The aim is to find the biaxial strain in the (0001) plane for which Cd8Te3Se4S (P3m1) has a strain normal to the plane of 0.80 %, to within 0.08 %. Calculations with PBE, carried out in VASP 6.6.1, serve this purpose. The set of permitted settings comprises -1, -0.5, +0.5 and +1 % and nothing beyond these.

At +1 %, the first run produces a value of -0.83 %. The result so far is too low. The relation that a crystal that is stretched in a plane usually gets thinner across it determines the side on which the search continues, and the calculation at -0.5 % yields 0.42 %. A linear estimate based on the last two results places the target near -0.96 %. The run is therefore made at -1 %, the closest available setting, and yields 0.84 %. This value lies within the tolerance, and the search concludes.

All of the runs are collected below, in the sequence in which they were made.

```
strain (%),normal strain (%)
1,-0.83
-0.5,0.42
-1,0.84
```